Goal: among 12 cadmium-doped crystals, find one with a change in volume per atom of 1.908 % (tolerance 0.200 %). Each candidate is calculated separately in VASP 6.6.1 at the PBE level.

From previous calculations, the distance to the site's neighbours of each candidate is listed below.

| candidate | crystal structure | defect | mean distance to neighbours (Å) |
|---|---|---|---|
| Al2O3 | R3m | Cd-doped, cell of 35 atoms | 2.115 |
| LaSc2AlO6 | R3 | Cd-doped, cell of 40 atoms | 2.349 |
| Mg4SiSnO8 | F-43m | Cd-doped, cell of 28 atoms | 2.269 |
| CsBi2 | cubic Laves | Cd-doped, cell of 24 atoms | 3.472 |
| LiNbO3 | R3c | Cd-doped, cell of 40 atoms | 2.354 |
| CuInS2 | I-42d | Cd-doped, cell of 32 atoms | 2.551 |
| Al2AsP | P-4m2 | Cd-doped, cell of 32 atoms | 2.587 |
| ZnAl3 | Cu3Au type | Cd-doped, cell of 32 atoms | 2.914 |
| Li2ZnSnSe4 | I-4 | Cd-doped, cell of 32 atoms | 2.665 |
| AlGaIn2N4 | Pm | Cd-doped, cell of 32 atoms | 2.289 |
| In | bcc | Cd-doped, cell of 32 atoms | 3.251 |
| LiAgF2 | I-42d | Cd-doped, cell of 32 atoms | 2.215 |

For cadmium-doped crystals, earlier results link a larger distance to the site's neighbours with a smaller change in volume per atom in most cases. Candidates are picked with this in mind. Starting with Cd-doped CuInS2, the change in volume per atom comes out at −0.165 %. The result lies below the target. The next candidate therefore has a smaller distance to the site's neighbours: Cd-doped Al2O3, at 2.115 Å, which gives 4.774 %. Linear estimate: target at a distance to the site's neighbours near 2.368 Å. Of the remaining candidates, Cd-doped LiNbO3 at 2.354 Å comes closest. Result: 2.798 %. After three runs, still no crystal found. Target: 1.908 %. Going by the results and the search rule, the distance to the site's neighbours of the wanted crystal should lie between 2.354 Å and 2.551 Å. None of the remaining candidates lies there. The nearest result was that of Cd-doped LiNbO3, 2.798 %.